Among 12 crystals of three elements, I searched for one with a volume per atom within 0.70 Å³ of 12.55 Å³, calculating the candidates one at a time with PBE in VASP. I already had the mean atomic mass for each candidate, as given below.

```json
[
  {"candidate": "MnAs2P2", "structure": "C2/c", "mean atomic mass (u)": 53},
  {"candidate": "Hf3TiV8", "structure": "R3m", "mean atomic mass (u)": 83},
  {"candidate": "Li2AgF3", "structure": "I4/mmm", "mean atomic mass (u)": 30},
  {"candidate": "Co6Pd14Sb7", "structure": "R-3", "mean atomic mass (u)": 100},
  {"candidate": "Ga2TlSb3", "structure": "I-4m2", "mean atomic mass (u)": 118},
  {"candidate": "Cd2SnSe3", "structure": "I4/mmm", "mean atomic mass (u)": 97},
  {"candidate": "Sc3AlGe", "structure": "Pm-3m", "mean atomic mass (u)": 47},
  {"candidate": "Ho3Al2Ni6", "structure": "Im-3m", "mean atomic mass (u)": 82},
  {"candidate": "Ta6Co6Ni", "structure": "R-3m", "mean atomic mass (u)": 115},
  {"candidate": "ScCrB4", "structure": "Pmmm", "mean atomic mass (u)": 23},
  {"candidate": "CsCd4As3", "structure": "P4/mmm", "mean atomic mass (u)": 101},
  {"candidate": "GaB2P3", "structure": "I-4m2", "mean atomic mass (u)": 31}
]
```

Among crystals of three elements, earlier results show that those with a higher mean atomic mass mostly have a larger volume per atom. I used this to guide the choice.

I started with Co6Pd14Sb7, which gives 16.00 Å³. The result lies above the target, so the next candidate was Hf3TiV8, with a lower mean atomic mass of 83 u. Its result is 16.01 Å³. The result for Hf3TiV8 moved away from the target, against the rule of thumb, so the mean atomic mass is not all that counts. I continue the search. Since the result is too high, the next candidate has a lower mean atomic mass. I chose Ho3Al2Ni6 (82 u), which gives 15.86 Å³. Since the result is too high, the next candidate has a lower mean atomic mass. I chose Sc3AlGe (47 u), which gives 25.31 Å³. The rule of thumb failed for Sc3AlGe, whose result moved away from the target. The mean atomic mass is not the only factor, so I went on with the search. Since the result is too high, the next candidate has a lower mean atomic mass. I chose ScCrB4 (23 u), which gives 8.74 Å³. A straight line through the last two results puts the target at a mean atomic mass of about 29 u. Of the remaining candidates, Li2AgF3 comes closest (30 u), and it gives 12.21 Å³. This crystal meets the target of 12.55 Å³, and I ended the search here.